The biaxial strain in the (010) plane at which the band gap of AlInO3 (Imma) reaches 1.85 eV, within 0.02 eV, was determined by calculations with PBE in VASP 6.6.1. Runs can only be carried out at the following settings: -2, -1, 0, +1 and +2 %.

The first run, at 0 %, gave 1.69 eV. Too low a value was obtained, and one run does not show which way to go. A second run at -1 % gave 1.78 eV. From a straight line through the last two runs, the target is expected at about -1.8 %. The closest available setting is -2 %, and it gave 1.85 eV. This agrees with the target of 1.85 eV within the tolerance. In total, three runs were made.

The runs referred to above are summarised in the following table, in the order in which they were performed.

| strain (%) | band gap (eV) |
|---|---|
| 0 | 1.69 |
| -1 | 1.78 |
| -2 | 1.85 |